## Matching a target maximum gap near the Fermi level within a set of germanium-doped crystals that contain nitrogen

Target: a maximum gap near the Fermi level of 1.8 eV, within 0.2 eV, among 13 germanium-doped crystals that contain nitrogen. Each candidate is calculated in turn with r2SCAN in VASP.

The candidates and their distance to the site's neighbours, taken from earlier calculations:

| candidate | crystal structure | defect | mean distance to neighbours (Å) |
|---|---|---|---|
| Si3Sn3N8 | Pm | Ge-doped, cell of 28 atoms | 1.8890 |
| Zr3Si3N8 | R3 | Ge-doped, cell of 28 atoms | 2.3792 |
| InN | zinc blende | Ge-doped, cell of 32 atoms | 2.4985 |
| B6P5N | Cm | Ge-doped, cell of 48 atoms | 2.0183 |
| SiN2 | Pa-3 | Ge-doped, cell of 24 atoms | 1.9699 |
| Si2N2O | Cmc2_1 | Ge-doped, cell of 30 atoms | 1.8004 |
| Al2InN3 | Cmc2_1 | Ge-doped, cell of 24 atoms | 1.9070 |
| Sc3InN4 | I4/mmm | Ge-doped, cell of 32 atoms | 2.2079 |
| ZnN2O6 | Pa-3 | Ge-doped, cell of 36 atoms | 1.6885 |
| Al3P2N | P3m1 | Ge-doped, cell of 24 atoms | 2.4881 |
| P3N5 | Imm2 | Ge-doped, cell of 32 atoms | 1.7912 |
| Al3B5N8 | Cm | Ge-doped, cell of 32 atoms | 1.8836 |
| Ga3PN2 | R3 | Ge-doped, cell of 24 atoms | 2.1994 |

Among germanium-doped crystals that contain nitrogen, a larger distance to the site's neighbours has mostly gone with a smaller maximum gap near the Fermi level in earlier results. The choice is guided by this.

1. Ge-doped Si2N2O is calculated first. Its maximum gap near the Fermi level comes out as 5.3 eV.
2. Too high. Next comes Ge-doped Zr3Si3N8, whose distance to the site's neighbours is larger (2.3792 Å). Result: 0.6 eV.
3. Linear estimate: a distance to the site's neighbours of about 2.2314 Å. Nearest remaining candidate: Ge-doped Sc3InN4, at 2.2079 Å. Result: 0.6 eV.
4. Too low. Next comes Ge-doped B6P5N, whose distance to the site's neighbours is smaller (2.0183 Å). Result: 1.2 eV.
5. The result is too low, so a crystal with a smaller distance to the site's neighbours is taken next: Ge-doped Al2InN3, with 1.9070 Å. It gives 1.5 eV.
6. The value lies below the target. A smaller distance to the site's neighbours is therefore sought, and Ge-doped Al3B5N8, at 1.8836 Å, gives 1.9 eV.

This crystal matches the target, so the search is stopped. Total: six runs.